The search looks for the pressure that brings the maximum atomic spin moment of CaMgMn2Bi4 (Pmm2) to 3.348 μB within 0.010 μB, using PBEsol calculations in VASP. The available settings are 0, 2, 4 and 6 GPa. Runs at other settings are not possible.

At 0 GPa, the first calculation gives 3.527 μB. Result of the first run, at the edge of the range: too high. The search therefore moves to the only side left and runs 4 GPa, obtaining 3.341 μB.

With this result inside the tolerance, the search for 3.348 μB is complete. Interpolated setting for exactly 3.348 μB: about 3.85 GPa.